The question is at which thickness of a film with (11-20) faces the minimum direct gap of GeSnTeSe (R3m) reaches 0.59 eV, within 0.02 eV. I answered it with PBE calculations in GPAW 26.7.0. Runs are only possible at 6.4, 10.6, 14.9 and 19.1 Å, so I'll stick to those.

At 19.1 Å the first calculation gives 0.51 eV.

A run at one limit of the range gave a value that is too low. The search can only move inward from there. Next comes 14.9 Å, with a result of 0.58 eV. Since this is within the tolerance, I ended the search here.